Searching crystals of space group R-3m for a chosen minimum direct gap

The question is which of 12 crystals of space group R-3m reaches a minimum direct gap of 3.46 eV, to within 0.10 eV. Each candidate is calculated separately with PBE+D3(BJ), using VASP.

Earlier calculations give the volume per atom of each candidate, as listed below.

```
candidate  volume per atom (Å³)
ZnBi2Se4                 25.297
As2Te2Se                 25.493
CdPtCl6                  29.169
CdPtH6                   10.682
MgAl2S4                  20.178
InCuCl4                  22.668
InAuCl4                  24.890
HfNCl                    16.845
ZnBr2                    25.175
Y2Te2S                   28.865
InP                      25.713
Bi2S3                    25.475
```

Among crystals of space group R-3m, a larger volume per atom mostly goes with a smaller minimum direct gap, as earlier results show. We use this to choose among the candidates.

Starting with InCuCl4, we obtain 0.91 eV. To raise the result, we choose a smaller volume per atom. The candidate CdPtH6 (10.682 Å³) gives 3.40 eV. The result lies within the tolerance around the target, which makes this crystal the answer to the search.